This search looks for the biaxial strain in the (001) plane that brings the volume per atom of KLaZrTiO6 (I-4) to 13.41 Å³, to within 0.04 Å³, using r2SCAN in VASP. Runs are available at -1.5, 0, +1.5 and +3 % and at no other settings.

The search begins at +1.5 %, where the result is 13.14 Å³. So far the result is too low. Physics offers a guide here: stretching a crystal usually gives it more volume. Following that hint, the next run uses +3 % and yields 13.41 Å³. That is within the tolerance, so the search ends there, after two runs.